GaSe (P6_3/mmc): vary number of layers until the ionisation energy is 5.848 eV (tolerance 0.030 eV). Calculated with PBE+D3(BJ) using VASP 6.6.1. Runs are available only at 1, 2, 3 and 4 layers.

Initial setting 3 layers, result 5.316 eV. To see which way to go from a value that is too low, run at 2 layers. It gives 5.483 eV. Continue further, to 1 layer: 5.848 eV. 1 layer gives 5.848 eV, which meets the target of 5.848 eV. Three runs in total.